# Minimum direct gap of In2O3 (R-3c) as a function of strain along [11-20] under uniaxial stress

This section determines the strain along [11-20] under uniaxial stress at which the minimum direct gap of In2O3 (R-3c) reaches 1.062 eV, within 0.004 eV, using PBEsol calculations in VASP. Runs can be carried out at 0, +0.75, +1.5 and +2.25 %, and at no other setting.

Starting at 0 %, the calculation returns 1.142 eV. The value from the first run, made at the end of the available range, is too high. The search accordingly moves to the settings that remain on one side, beginning with +0.75 %, which gives 1.117 eV. By a linear estimate through the last two points, the target lies at about +2.40 %. The next run therefore uses +2.25 % and gives 1.061 eV. This value lies within the tolerance of the target, so the search stops here.